**Finding the biaxial strain in the (0001) plane that gives BaTiO3 (R3m) the wanted minimum direct gap**

Problem: at which biaxial strain in the (0001) plane does the minimum direct gap of BaTiO3 (R3m) reach 4.551 eV, to within 0.030 eV? We answer this with GLLB-SC calculations in GPAW. Keep in mind that the geometries come from a PBE relaxation carried out beforehand. Keep in mind that calculations are available only at -3, -1.5, 0, +1.5 and +3 %, so the answer has to be one of these settings.

At 0 %, the first calculation yields 4.968 eV.

Since the result lies above the target and a single run shows no trend, we add a run at -3 %. It gives 4.562 eV.

That is close enough to the target of 4.551 eV, and the search ends after two runs.